The goal is a minimum direct gap of 2.004 eV for TaNbO5 (P2_1/m), within 0.008 eV, by adjusting the biaxial strain in the (001) plane. The runs below were done with PBE in SIESTA. The set of settings is fixed at -1.5, 0, +1.5 and +3 %, and runs outside that set are not possible.

Starting at 0 %, the calculation gives 1.986 eV. The value is below the target. With only one point the direction is unknown, so I tried +1.5 % next, which gives 1.900 eV. That step went the wrong way. On the other side, at -1.5 %, the calculation gives 2.006 eV. That falls within the tolerance around the target, which ends the search. Interpolated between the calculated points, the setting for exactly 2.004 eV is roughly -1.35 %.